Which of 11 crystals of four elements has a formation energy of -1.9498 eV/atom, within 0.0900 eV/atom? We calculate the formation energy one candidate at a time with PBEsol in VASP. Each candidate's volume per atom, taken from earlier calculations, is listed in the table.

| candidate | volume per atom (Å³) |
|---|---|
| CeIn3Ag2Rh (P-4m2) | 21.905 |
| SrCaSn2O6 (P4/mmm) | 13.221 |
| KCdI2Br (P4/mmm) | 37.543 |
| Al6SbAs3P2 (Cm) | 22.979 |
| GeSn2Te2S (P3m1) | 26.886 |
| TaNbAg2O6 (Fm-3m) | 12.338 |
| AlGa2BP4 (P3m1) | 17.995 |
| HfSiN2O (Cm) | 14.066 |
| In5Ag3Au2Bi2 (Cm) | 23.149 |
| Al2Ga2GeO8 (Cm) | 10.448 |
| CoCu2AuSn4 (P2/m) | 18.763 |

Earlier results show that crystals of four elements with a larger volume per atom mostly have a higher formation energy. The selection follows this trend.

For CeIn3Ag2Rh, the first candidate, the formation energy is -0.1809 eV/atom.

Too high. A smaller volume per atom is needed, so Al2Ga2GeO8 (volume per atom 10.448 Å³) is calculated, giving -2.3652 eV/atom.

Joining the last two results by a straight line gives a volume per atom of about 12.627 Å³ for the target. TaNbAg2O6, with 12.338 Å³, is nearest and gives -1.9543 eV/atom.

This crystal is the one sought, and the search ends.